## Search for the strain along [111] under uniaxial stress that gives SiO2 (Fd-3m) the wanted transverse strain

At which strain along [111] under uniaxial stress does the transverse strain of SiO2 (Fd-3m) reach -0.40 %, within 0.04 %? This was determined with Vashishta calculations in LAMMPS 22 Jul 2025. At -2.4, -1.2, +1.2 and +2.4 %, and at no other setting, runs could be performed.

The search begins at -1.2 %, where the result is 0.20 %. So far the result is too high, and a crystal that is stretched in one direction usually shrinks across it. The search therefore moves to +1.2 %, where the value is -0.20 %. From a straight line through the two most recent results, the target should be met at roughly +2.4 %. At +2.4 %, the nearest available setting, the result is -0.40 %. With this value inside the tolerance, the search is complete.

Below, the complete set of runs described in this section is given in the sequence in which they were made.

| strain (%) | transverse strain (%) |
|---|---|
| -1.2 | 0.20 |
| 1.2 | -0.20 |
| 2.4 | -0.40 |